# Which of the crystals of space group Imm2 has the band gap I need

The question is which of 9 crystals of space group Imm2 has a band gap of 4.261 eV, within 0.090 eV. I calculated candidates one at a time using PBEsol in Quantum ESPRESSO 7.5. Structure relaxation was done earlier with PBE, and I kept those structures here.

The candidates, with their known mean atomic mass:

```
candidate    mean atomic mass (u)
Al3As2P                     43.63
Ga2InSb3                   103.26
ZrTiCrN3                    38.85
ScAl2InO6                   30.97
CaHfAl2O6                   36.85
Si2Sn                       58.29
AlIn2Sb2As                  95.84
Al6GaAs6P                   50.87
Ga3In2As3N2                 69.16
```

The choice follows a trend seen earlier among crystals of space group Imm2, where a higher mean atomic mass mostly goes with a smaller band gap.

1. The first candidate is Al3As2P, and its band gap comes out as 1.344 eV.
2. That is too low, so next is a crystal with a lower mean atomic mass: CaHfAl2O6, with 36.85 u. It gives 4.205 eV.

This crystal fits the target within the tolerance, and I stopped the search after two runs.